Which of 12 crystals of space group Pmn2_1 that contain oxygen has a band gap of 3.525 eV, to within 0.200 eV? We calculate the band gap with r2SCAN in VASP 6.6.1, one candidate at a time. Structural relaxation was carried out earlier with PBE and not repeated for these calculations. We already have the mean atomic mass for all candidates. These values are listed here.

| candidate | mean atomic mass (u) |
|---|---|
| TaWO4 | 71.5 |
| Li3BiO4 | 36.7 |
| HfTiO4 | 48.4 |
| VMnO4 | 28.3 |
| GaHO2 | 25.7 |
| Li3PO4 | 14.5 |
| ZnCdO2 | 52.4 |
| NbVO5 | 32.0 |
| Li3TaO4 | 33.2 |
| SiGeO4 | 27.5 |
| Li3AsO4 | 20.0 |
| Li3SbO4 | 25.8 |

The choice is guided by what earlier results show for crystals of space group Pmn2_1 that contain oxygen, namely that a higher mean atomic mass mostly comes with a smaller band gap. The search begins with TaWO4, which gives 0.000 eV. Too low. The next candidate, HfTiO4, has a lower mean atomic mass (48.4 u) and gives 2.482 eV. Fitting a straight line to the last two results gives a mean atomic mass of about 38.7 u for the target. The best match left is Li3BiO4, with 36.7 u, and it gives 1.759 eV. Contrary to the rule of thumb, Li3BiO4 takes us further from the target. The mean atomic mass is clearly not the only factor, and the search goes on. To bring the value up, we pick Li3SbO4, whose mean atomic mass of 25.8 u is lower. This yields 3.278 eV. The linear estimate from the last two results places the target near a mean atomic mass of 24.0 u. The closest remaining candidate is GaHO2, at 25.7 u, which yields 3.631 eV. That matches 3.525 eV within the tolerance, so this crystal is the one sought, found after five runs.